This section reports on a search for the biaxial strain in the (11-20) plane at which LaCrGe3 (P6_3/mmc) attains a maximum atomic spin moment of 2.334 μB, with a tolerance of 0.030 μB. All runs use r2SCAN in VASP 6.6.1. Structural relaxation had been carried out in advance with PBE, and the resulting geometries were used as given. The available settings are limited to -1.5, 0, +1.5 and +3 %, and calculations at intermediate values are not possible.

The initial run was made at -1.5 % and produced 2.210 μB. The starting setting was the most extreme one available. Its value fell short of the target. Settings on the far side do not exist, so the search moved the other way. With +1.5 %, the value is 2.541 μB. A linear estimate from the last two results places the target at about -0.4 %. The run was made at 0 %, the closest setting available, and yielded 2.349 μB. The result is within the tolerance, so no further runs are required.